Debye temperature across crystals that contain indium: looking for a match to the target

The goal here is to find, among 9 crystals that contain indium, one with a Debye temperature of 160 K, within 9 K. Candidates were calculated one after another with PET-MAD-S 1.6 in UPET.

The table lists the mean nearest-neighbour distance of the candidates, as obtained in earlier calculations.

| candidate | mean nearest-neighbour distance (Å) |
|---|---|
| InH2F (P4/mmm) | 1.9410 |
| AlInP2 (Cm) | 2.4168 |
| InAu2Pd (P4/mmm) | 2.8483 |
| In4BiSbP2 (Cm) | 2.6383 |
| InBAsP (P3m1) | 2.1518 |
| InAu2Sb (P-6m2) | 2.8256 |
| In4Cu4Se5S3 (Imm2) | 2.3899 |
| ZrIn2F6 (C2/m) | 2.1309 |
| In3SbAsP (Cm) | 2.6200 |

Earlier data on crystals that contain indium point the way here. Those with a larger mean nearest-neighbour distance mostly show a lower Debye temperature.

Starting with In3SbAsP, the calculated Debye temperature is 228 K. That is too high, so a crystal with a larger mean nearest-neighbour distance comes next: InAu2Pd, with a mean nearest-neighbour distance of 2.8483 Å. It gives 158 K. That matches the target of 160 K, and the search ends with this crystal.